At which biaxial strain in the (001) plane does the band gap of BaSrTi2O6 (P4mm) reach 1.742 eV, within 0.005 eV? This is answered here by calculations with PBEsol in PySCF 2.15.1. The data set covers the settings -0.8, 0, +0.8 and +1.6 % and no others.

Run one is made at 0 %. It gives 1.765 eV. Too high so far. A second point is needed to see the direction, and the run at +0.8 % gives 1.745 eV. This is close enough to 1.742 eV to stop, after two runs in total.